## Matching a desired maximum zone-centre phonon frequency without LO shift within a set of crystals of space group R3m

We want to find, among 12 crystals of space group R3m, one whose maximum zone-centre phonon frequency without LO shift is 694.65 cm⁻¹ to within 20.00 cm⁻¹. Each candidate is calculated in turn with PBEsol in VASP 6.6.1.

The following table gives the known mean atomic mass for every candidate.

```
candidate    mean atomic mass (u)
CuAuI2                        129
Ga3In2As4P                     77
LuScNi2Sb2                     97
BaTiO3                         47
B2PN                           17
Al2Ga3SbAs4                    68
InCdAsS                        84
MnInBr3                        82
TiNbPC                         46
InCdAsTe                      107
NaAgBrCl                       62
HfPbO3                         87
```

Earlier results for crystals of space group R3m show that those with a higher mean atomic mass mostly have a lower maximum zone-centre phonon frequency without LO shift. This guides the choice of the next candidate.

We begin with Al2Ga3SbAs4, which gives 370.94 cm⁻¹. Since the result is too low, we move to B2PN, whose mean atomic mass of 17 u is lower. Its result is 985.13 cm⁻¹. Joining the two most recent results by a straight line, the target should lie at a mean atomic mass of roughly 41 u. We therefore try TiNbPC (46 u) and obtain 588.26 cm⁻¹. Here the search comes to an end without success. According to the guiding rule and the values computed so far, the wanted crystal should have a mean atomic mass from 17 u to 46 u, but no untried candidate lies in that range. The nearest result was that of TiNbPC, 588.26 cm⁻¹.